Calculations with PBE in VASP are used to find the biaxial strain in the (100) plane at which Fe2CoNi2Pt5 (P4mm) has a strain normal to the plane of −0.59 %, to within 0.07 %. The choice is limited to -1, -0.5, +0.5 and +1 %, because runs were possible only at these settings.

A first run at −1 % results in 0.73 %. Up to this point the value was too high. It is known that a crystal that is stretched in a plane usually gets thinner across it, so the search moved to −0.5 % and obtained 0.36 %. From a straight line through the last two runs, the target should be reached near +0.78 %. The run at +1 %, the nearest available setting, gives −0.63 %. The result lies close enough to −0.59 % to count as a match, and the search stopped here.

The complete set of runs, in the order in which they were made, is shown in the table below.

```
strain (%)	normal strain (%)
-1	0.73
-0.5	0.36
1	-0.63
```